Selection of a crystal with a given transverse speed of sound from crystals that contain arsenic

The question is which of 13 crystals that contain arsenic has a transverse speed of sound equal to 3.355 km/s to within 0.060 km/s. Candidates are calculated one after another with PBE, using SIESTA 5.4.2.

The following table gives the mean atomic mass of every candidate, which is available in advance.

```
candidate           mean atomic mass (u)
GaAs (wurtzite)                     72.3
Al3SbAs2 (P3m1)                     58.8
FeAgAs (P4/nmm)                     79.5
BAs (zinc blende)                   42.9
AlInAs2 (R3m)                       72.9
Al2GaBAs4 (P-42m)                   54.3
GaAlAs2 (P-4m2)                     61.6
Li3As (Cu3Au type)                  23.9
Al2AsP (P-4m2)                      40.0
Sr4As2O (I4/mmm)                    73.8
LaAs (rock salt)                   106.9
Mg2AsH (P4/mmm)                     31.1
In4As3P (I-42m)                     89.4
```

For crystals that contain arsenic, earlier results indicate that mean atomic mass and transverse speed of sound mostly move in opposite directions: a higher mean atomic mass goes with a lower transverse speed of sound. This relation is used to select candidates. Starting with GaAs, the calculation yields a transverse speed of sound of 2.745 km/s. Since the value falls short of the target, the search moves to a lower mean atomic mass. Al2GaBAs4, at 54.3 u, gives 3.391 km/s. Al2GaBAs4 meets the target with 3.391 km/s. The search required two runs.